The goal: among 10 crystals that contain strontium, find a shear modulus of 79.5 GPa. Within 2.0 GPa is fine. The shear modulus comes from SevenNet-l3i5, run in SevenNet 0.13.0, candidate by candidate.

Here is what earlier calculations give for the formation energy of each candidate.

```
candidate            formation energy (eV/atom)
Sr2NbPO6 (P4/mmm)                        −2.327
SrCaNb2O6 (Imm2)                         −2.736
SrNb2C2 (P2/m)                            0.118
Sr2ScTaO6 (Amm2)                         −3.140
Sr3Hf2NbO9 (P4/mmm)                      −3.150
Sr2NbAlO6 (P4/mmm)                       −2.896
SrHfCu10 (P6/mmm)                        −0.028
SrTaNO2 (P4mm)                           −2.361
Sr2NbAsO6 (P4/mmm)                       −2.346
Sr2NbSbO6 (P4/mmm)                       −2.325
```

Earlier results for crystals that contain strontium show a pattern. Those with a higher formation energy mostly have a lower shear modulus. We use that to pick the next candidate.

1. We start with SrTaNO2. Its shear modulus comes out at 75.2 GPa.
2. The value is too low, so we move to a lower formation energy. We take SrCaNb2O6 (−2.736 eV/atom) and get 52.6 GPa.
3. The result for SrCaNb2O6 moved away from the target. That goes against the rule of thumb. So the formation energy isn't all that counts. We keep going. With the last result too low, Sr3Hf2NbO9 follows (formation energy −3.150 eV/atom, which is lower), and it gives 80.6 GPa.

That is within the tolerance of the target. So we have found it, after three runs.